We want the biaxial strain in the (0001) plane at which the volume per atom of Re (hcp) comes to 14.603 Å³, give or take 0.050 Å³, and we are finding it with r2SCAN in the unnamed code. The available settings are -2.4, -1.2, 0, +1.2 and +2.4 %, and nothing in between can be run.

Starting from -1.2 %, we get 14.449 Å³.

Our current value is too low, and stretching a crystal usually gives it more volume. That tells us which side to search, so the next setting was 0 %, giving 14.698 Å³.

The search ends without a match. The target of 14.603 Å³ falls between the results for -1.2 % and 0 %, two neighbouring settings, yet both miss the tolerance. 0 % comes closest at 14.698 Å³, and interpolating linearly puts the target at roughly -0.5 %.